## Search across films that contain gallium for a given ionisation energy

Among 15 films that contain gallium, we look for one whose ionisation energy lies within 0.03 eV of 4.63 eV. The calculations use Quantum ESPRESSO 7.5 at the PBE level, one candidate at a time.

Each candidate's band gap has already been calculated. The values are summarised in the table below.

```
candidate	crystal structure	film	band gap (eV)
Ga5Sb3As2(11-20)	R3m	6.4 Å	0.246
Al2GaAs2P(010)	–	12 Å, P at the surface	1.059
AlGaPN(11-20)	P3m1	7.1 Å	1.067
Al2Ga4Sb4AsP(010)	–	9 Å, P at the surface	0.655
GaBPN(11-20)	R3m	4.8 Å	0.481
GaAlN2(11-20)	P3m1	4.8 Å	1.542
GaInAsP(11-20)	P3m1	4.1 Å	1.895
Ga2In3Sb4As(11-20)	R3m	9.0 Å	0.746
Ga3In2P5(010)	Cm	6.0 Å	0.594
Ga2In3As2P3(100)	Imm2	6.2 Å	0.376
Sc5GaN6(100)	C2/m	6.8 Å	0.669
Ga4InAs2P3(11-20)	R3m	4.0 Å	1.773
Ga3SbAs2(11-20)	P3m1	8.4 Å	0.859
Al2GaIn2Sb5(11-20)	R3m	9.0 Å	0.797
Ga3AsP2(11-20)	P3m1	7.9 Å	1.211
```

Among films that contain gallium, a larger band gap has mostly gone with a higher ionisation energy in earlier results. The search uses this to decide which candidate to try. For the first candidate, Ga3SbAs2(11-20), the result is 4.79 eV. Too high. The next choice is Ga2In3Sb4As(11-20), whose band gap of 0.746 eV is smaller, and it yields 4.64 eV. This is the crystal the search was looking for, so it ends here.